### Finding the biaxial strain in the (100) plane at which WMoAs2P2 (Cm) has the volume per atom we want

Take WMoAs2P2 (Cm). We change its biaxial strain in the (100) plane until the volume per atom is 15.93 Å³, within 0.04 Å³. The calculations are r2SCAN, done in VASP. Nothing between the listed points is computed. The available settings are -1, 0, +1 and +2 %.

The first run is at +2 %. It gives 16.42 Å³.

Right now we are too high. From physics, stretching a crystal usually gives it more volume. So the next run should use 0 %. That run gives 15.93 Å³.

That result falls inside the tolerance. The search ends here, with two runs in total.